### Search for a target transverse speed of sound among crystals with the wurtzite structure

Among 14 crystals with the wurtzite structure, a crystal is sought whose transverse speed of sound equals 1.67 km/s, within 0.10 km/s. Each candidate is calculated in turn with SevenNet-l3i5 in SevenNet.

The following table lists the mean nearest-neighbour distance of each candidate, known from earlier calculations.

```json
[
  {"candidate": "ZnTe", "mean nearest-neighbour distance (Å)": 2.6795},
  {"candidate": "GaN", "mean nearest-neighbour distance (Å)": 1.9659},
  {"candidate": "CdTe", "mean nearest-neighbour distance (Å)": 2.8684},
  {"candidate": "CuCl", "mean nearest-neighbour distance (Å)": 2.3282},
  {"candidate": "InN", "mean nearest-neighbour distance (Å)": 2.1851},
  {"candidate": "CdS", "mean nearest-neighbour distance (Å)": 2.5713},
  {"candidate": "SiSn", "mean nearest-neighbour distance (Å)": 2.6330},
  {"candidate": "InSb", "mean nearest-neighbour distance (Å)": 2.8737},
  {"candidate": "HgS", "mean nearest-neighbour distance (Å)": 2.5997},
  {"candidate": "MoN", "mean nearest-neighbour distance (Å)": 1.9910},
  {"candidate": "MgTe", "mean nearest-neighbour distance (Å)": 2.8181},
  {"candidate": "WN", "mean nearest-neighbour distance (Å)": 2.0050},
  {"candidate": "BN", "mean nearest-neighbour distance (Å)": 1.5669},
  {"candidate": "InP", "mean nearest-neighbour distance (Å)": 2.5761}
]
```

For crystals with the wurtzite structure, earlier results indicate that the transverse speed of sound is mostly lower where the mean nearest-neighbour distance is larger. This trend guides the choice.

1. Calculation begins with CdS, which gives 1.81 km/s.
2. Too high a result leads to InP, a candidate with a larger mean nearest-neighbour distance (2.5761 Å). The calculation gives 2.78 km/s.
3. For InP, the result departs from the target instead of approaching it, so the mean nearest-neighbour distance alone does not decide the outcome. The search goes on. Since the result exceeds the target, the next candidate is MgTe, with a larger mean nearest-neighbour distance of 2.8181 Å. Its result is 1.72 km/s.

Since its value falls within the tolerance, this crystal is the one sought.